Screening crystals that contain ruthenium for a set value of formation energy

Among 10 crystals that contain ruthenium, one is sought whose formation energy equals -0.704 eV/atom to within 0.070 eV/atom. Candidates are calculated one by one with LDA in SIESTA.

The mean nearest-neighbour distance of each candidate is known from earlier calculations and is listed below.

| candidate | structure | mean nearest-neighbour distance (Å) |
|---|---|---|
| AlCuRu | half-Heusler | 2.4135 |
| Ru2SiGe | Pmn2_1 | 2.4461 |
| Ni2RuGe6 | P-3m1 | 2.4491 |
| PtIr2RuSi4 | Pm | 2.3983 |
| Ga2Ru | P4/mmm | 2.5135 |
| CuRu3 | P-6m2 | 2.5865 |
| IrRuO4 | Cmmm | 1.9285 |
| NiPd2RuSi4 | Pm | 2.3605 |
| CuAgRu | P3m1 | 2.5959 |
| Hf2TiRuN4 | Pmmm | 2.1567 |

Among crystals that contain ruthenium, a larger mean nearest-neighbour distance has mostly gone with a higher formation energy in earlier results. The choice of candidates follows this.

Starting with Ga2Ru, the result is -0.283 eV/atom. To bring the value down, a candidate with a smaller mean nearest-neighbour distance is taken: PtIr2RuSi4, at 2.3983 Å. The result is -0.707 eV/atom. The target was -0.704 eV/atom. This crystal meets it within the tolerance, so the search stops here.